Calculations at the r2SCAN+D4 level in the unnamed plane-wave code are used here to find, one by one, which of 9 crystals that contain tellurium has a band gap of 0.45 eV, within 0.10 eV.

Known values of mean atomic mass for the candidates are collected below.

| candidate | mean atomic mass (u) |
|---|---|
| TeO2 (P2_12_12_1) | 53.2 |
| HgTe (P3_121) | 164.1 |
| Na2Te (antifluorite) | 57.9 |
| GeSb4Te7 (P-3m1) | 121.1 |
| TeO2 (P4_12_12) | 53.2 |
| TeO2 (Pbca) | 53.2 |
| Sb2Te3 (tetradymite) | 125.3 |
| SnTe (zinc blende) | 123.2 |
| CdTe (rock salt) | 120.0 |

Guiding the choice is a rule from earlier results for crystals that contain tellurium: as mean atomic mass rises, band gap mostly falls.

A first calculation on Na2Te yields 2.69 eV. Since the result is too high, GeSb4Te7 is chosen next for its higher mean atomic mass of 121.1 u, and it gives 0.43 eV. That matches 0.45 eV closely enough, so the search stops after two runs.